Target: a mean nearest-neighbour distance of 2.1806 Å for Si5Ge6Sn (Pm), within 0.0400 Å. Setting varied: share of Ge replaced by C. Each run is calculated with PBEsol in the unnamed code. The workflow accepts 0, 16.7, 50, 83.3 and 100 % as settings and no others.

At 16.7 %, the first run yields 2.2585 Å. The value is above the target, and the direction is not yet known. A second run is made at 83.3 %, giving 1.9554 Å. The results at 16.7 % and 83.3 % lie on either side of the target. A run at 50 %, in between, gives 2.0572 Å. Between 16.7 % and 50 % the result passes the target of 2.1806 Å, but both values stay outside the tolerance and no further setting is available. The best result is 2.2585 Å, at 16.7 %. A straight line through the two results reaches the target at about 30 %.